Which of these 11 crystals that contain titanium has a volume per atom of 9.642 Å³, within 0.200 Å³? We find out by calculating one candidate after another with SevenNet-l3i5 in SevenNet. Each candidate with its mean atomic mass, which we already have:

```json
[
  {"candidate": "ZrTi2Cr2N5 (R3m)", "mean atomic mass (u)": 36.10},
  {"candidate": "TiGe3O8 (Immm)", "mean atomic mass (u)": 32.81},
  {"candidate": "ZrTi2SnO8 (I-4)", "mean atomic mass (u)": 36.14},
  {"candidate": "NaTi2O3 (P-3m1)", "mean atomic mass (u)": 27.79},
  {"candidate": "La2TiNiO6 (P4/mmm)", "mean atomic mass (u)": 48.04},
  {"candidate": "TiCo (WC type)", "mean atomic mass (u)": 53.40},
  {"candidate": "TiAu (Pmma)", "mean atomic mass (u)": 122.42},
  {"candidate": "TiVC2 (P4/mmm)", "mean atomic mass (u)": 30.71},
  {"candidate": "Zr3TiO8 (Pm-3m)", "mean atomic mass (u)": 37.46},
  {"candidate": "HfTi2VO8 (P-1)", "mean atomic mass (u)": 37.76},
  {"candidate": "TiRuO3 (Cc)", "mean atomic mass (u)": 39.39}
]
```

Earlier results for crystals that contain titanium show that those with a higher mean atomic mass mostly have a larger volume per atom. That guides the choice here.

First candidate: HfTi2VO8. Its volume per atom comes out at 11.099 Å³.

Since that is too high, we pick a crystal with a lower mean atomic mass, namely TiVC2 at 30.71 u. It gives 9.555 Å³.

That settles it. This crystal is the one looked for.